## A search for density among crystals with the rutile structure

Among 12 crystals with the rutile structure, which one reaches a density of 1.5 g/cm³, within 0.3 g/cm³? Calculations with LDA in VASP go through them one at a time. Here is the mean atomic mass of every candidate, which is known beforehand.

```
candidate  mean atomic mass (u)
Zr2N                      65.48
LuH2                      59.00
MnF2                      30.98
IrO2                      74.74
MgH2                       8.77
CaCl2                     36.99
PtS2                      86.40
ZrH2                      31.08
MgF2                      20.77
MnO2                      28.98
ZnF2                      34.46
PtSe2                    117.67
```

Previous results for crystals with the rutile structure point to a simple pattern. Where the mean atomic mass is higher, the density is mostly higher as well, and the search follows that.

Candidate one is LuH2, and it gives 8.7 g/cm³. Too high, so the next pick has a lower mean atomic mass. That is MgH2, at 8.77 u, and it comes out at 1.5 g/cm³. This is the crystal we were looking for, found after two runs.